Among 8 crystals of four elements, one with an effective hole mass of 1.2 mₑ ± 0.1 mₑ is sought. Each candidate is calculated in turn, using PBEsol in Quantum ESPRESSO. For each candidate, the band gap is already available from earlier calculations. Values are listed below.

```
candidate	structure	band gap (eV)
BaSrAg4O4	I-4m2	1.61
ZnAl2GeN4	Pm	1.52
Al4InAs2P3	Imm2	1.19
Zn4TeSeS2	Cm	0.86
Zn3Cd3SeS5	P3m1	1.13
ZnPb3Se2S2	Cm	0.74
CaTi2SnO6	Pmm2	1.78
Zn5CdSe2S4	Cm	1.33
```

Guide for the choice: in earlier results on crystals of four elements, those with a larger band gap mostly had a larger effective hole mass. Candidate 1, ZnPb3Se2S2: effective hole mass 0.6 mₑ. Below target. ZnAl2GeN4, whose band gap is larger at 1.52 eV, gives 0.7 mₑ. That is too low. Next comes a crystal with a larger band gap: CaTi2SnO6, at 1.78 eV. It gives 1.2 mₑ. With a target of 1.2 mₑ, this crystal meets the criterion, and no further crystals are needed.